At which pressure does the Young's modulus of PtS (P4_2/mmc) reach 83.44 GPa, within 1.00 GPa? Calculations with PBEsol in Quantum ESPRESSO answer this. The choice of setting is restricted to 0, 3, 6 and 12 GPa.

The first run, at 0 GPa, gives 94.56 GPa.

The first run used an extreme setting and gave a value that is too high, which leaves settings on one side only. The next is 6 GPa, giving 83.85 GPa.

This meets the target within the tolerance, and no further runs are needed.